The task is to find the strain along [001] under uniaxial stress at which MnNi (CsCl type) has a uniaxial stress of 1.60 GPa. A deviation of 0.20 GPa is allowed. Each run is a calculation with MEAM, done in LAMMPS. A calculation is possible at -2, -1, +1 and +2 %, but at no other setting.

Start with +1 %. The calculation returns -1.50 GPa. This is too low. One run does not show which way to go. So a second run is made at -2 %. It gives 1.57 GPa. That is within the tolerance, and no further run is needed.